We searched 10 films with (0001) faces for a surface energy of 1.75 J/m² within 0.07 J/m², running PET-OMAD-S in UPET on one candidate at a time. The table below lists the mean nearest-neighbour distance of each candidate from earlier calculations.

| candidate | crystal structure | film | mean nearest-neighbour distance (Å) |
|---|---|---|---|
| HfCu2P2(0001) | P-3m1 | 18.2 Å | 2.33 |
| CaMg2Sb2(0001) | P-3m1 | 14.9 Å | 2.88 |
| Mn3Ir(0001) | P6_3/mmc | 8.0 Å | 2.35 |
| GeO2(0001) | P3_121 | 9.4 Å | 1.75 |
| Tl3Pb(0001) | P6_3/mmc | 5.6 Å | 3.39 |
| Al3In(0001) | P6_3/mmc | 12.8 Å | 2.89 |
| Li3Ga2(0001) | R-3m | 4.6 Å | 2.57 |
| ZnAlGa(0001) | R-3m | 6.9 Å | 2.54 |
| Hf3Sb(0001) | P6_3/mmc | 7.7 Å | 3.04 |
| SiO2(0001) | P3_121 | 9.1 Å | 1.59 |

In earlier results for films with (0001) faces, the surface energy was mostly lower when the mean nearest-neighbour distance was larger. The candidates were chosen with this in mind.

For the first candidate, HfCu2P2(0001), the surface energy came out as 0.79 J/m².

The result was below the target, so GeO2(0001) came next, at a smaller mean nearest-neighbour distance of 1.75 Å. It gave 1.00 J/m².

Since the result was too low, we chose SiO2(0001), with a smaller mean nearest-neighbour distance of 1.59 Å. It gave 2.34 J/m².

The search ended without a match. Going by the results so far and the rule that guided the search, the wanted crystal should have had a mean nearest-neighbour distance between 1.59 Å and 1.75 Å, but none of the untried candidates fell in that range. The closest result was that of SiO2(0001), at 2.34 J/m².